Which pressure gives C (diamond) the wanted lattice parameter a

The target was a lattice parameter a of 3.5239 Å for C (diamond), within 0.0020 Å, reached by varying the pressure. The calculations used PBEsol in Quantum ESPRESSO. Runs were possible only at 0, 4, 8 and 12 GPa.

A first calculation at 0 GPa returned 3.5537 Å. The value so far was too high. Since pressure usually shortens the lattice parameters, the next run used 8 GPa, which gave 3.5334 Å.

The last two results, joined by a straight line, pointed to about 11.7 GPa. The nearest setting was 12 GPa, which gave 3.5237 Å. The result fell inside the tolerance, so no further runs were made. The search took three runs.